**Searching crystals that contain indium for a chosen elastic constant C33**

Among 14 crystals that contain indium, we looked for a crystal whose elastic constant C33 came to 62 GPa, to within 5 GPa, running PET-OMat-S+D3(BJ) in UPET for one candidate at a time.

Earlier calculations had already given us the mean nearest-neighbour distance of all the candidates. They are listed here.

| candidate | structure | mean nearest-neighbour distance (Å) |
|---|---|---|
| Ga5InP6 | P3m1 | 2.376 |
| In8Te3Se3S2 | P3m1 | 2.706 |
| Al2InP3 | P3m1 | 2.382 |
| AlIn4As5 | I-4m2 | 2.593 |
| In2SeS | P6_3mc | 2.599 |
| GaIn2Sb3 | P3m1 | 2.745 |
| AlGa4InAs6 | R3 | 2.472 |
| YIn5N6 | P-3m1 | 2.351 |
| In2GeTe | I-42d | 2.706 |
| Mg2In2Te2Se3 | P-3m1 | 2.654 |
| In6As5N | P31m | 2.446 |
| AlInBi2 | P-4m2 | 2.810 |
| In2TeSe | P-6m2 | 2.752 |
| GaInSe2 | P-3m1 | 2.577 |

The choice was guided by earlier results for crystals that contain indium, where those with a larger mean nearest-neighbour distance mostly had a lower elastic constant C33.

The search began with AlInBi2, at 50 GPa. The value was too low. Next came In2TeSe, a crystal with a smaller mean nearest-neighbour distance (2.752 Å), and it gave 37 GPa. Against the rule, In2TeSe ended up further from the target, a reminder that mean nearest-neighbour distance was not everything. We carried on. To bring the value up, the next pick had a smaller mean nearest-neighbour distance. It was In8Te3Se3S2, whose mean nearest-neighbour distance was 2.706 Å, and the result was 40 GPa. A straight line through the last two results put the target at a mean nearest-neighbour distance of about 2.369 Å. Of the crystals left, Ga5InP6 came nearest, with 2.376 Å, and it gave 173 GPa. The linear estimate from the last two results gave a mean nearest-neighbour distance of about 2.651 Å for the target. Nearest among the rest was Mg2In2Te2Se3, at 2.654 Å, with a result of 60 GPa. That result met the target, and we were done after five runs.